We searched among 10 crystals of space group R3m that contain chlorine for one with a minimum direct gap of 1.615 eV, within 0.200 eV, calculating the minimum direct gap with PBE+D3(BJ) in Quantum ESPRESSO for one candidate at a time.

The mean atomic mass of each candidate is already known and is listed in the following table.

\begin{tabular}{lr}
\hline
candidate & mean atomic mass (u) \\
\hline
LiGaNCl & 32 \\
CuHClF & 30 \\
KClO3 & 25 \\
KSe3Cl & 62 \\
KS3Cl & 34 \\
RbClO3 & 34 \\
LiInNCl & 43 \\
RbNaCl2O8 & 26 \\
CuBiAsCl & 96 \\
LuTlAsCl & 122 \\
\hline
\end{tabular}

For crystals of space group R3m that contain chlorine, a higher mean atomic mass has mostly been found alongside a smaller minimum direct gap in earlier results, which informed the order in which candidates were examined. For the first candidate, KSe3Cl, we obtain a minimum direct gap of 0.942 eV. As the value lies below the target, the search continued with LiInNCl, which has a lower mean atomic mass of 43 u and gives 1.066 eV. This is below the target, so we turned to a crystal with a lower mean atomic mass, namely LiGaNCl (32 u), which gives 2.380 eV. As the value lies above the target, the search continued with KS3Cl, which has a higher mean atomic mass of 34 u and gives 1.495 eV. Its value matches the target of 1.615 eV within the tolerance, so this is the crystal that was sought.